# Progress on adjusting share of Cl replaced by Br to bring the lattice parameter a of AuCl (I4_1/amd) to a target value

At which share of Cl replaced by Br does AuCl (I4_1/amd) reach a lattice parameter a of 7.00 Å, within 0.01 Å? We settle this with PBEsol calculations done in the unnamed plane-wave code. We can run the calculation at 0, 25, 50, 75 and 100 %, but not at settings between these values.

The search begins at 25 %, with a result of 6.90 Å. The result falls short of the target, but one run alone cannot show which way to move. We therefore ran 50 %, which gives 6.94 Å.

The direction was right, but the step was too short. At 75 %, further along, the result is 7.00 Å. The value is within the tolerance, and we stopped the search at this point, after three runs in total.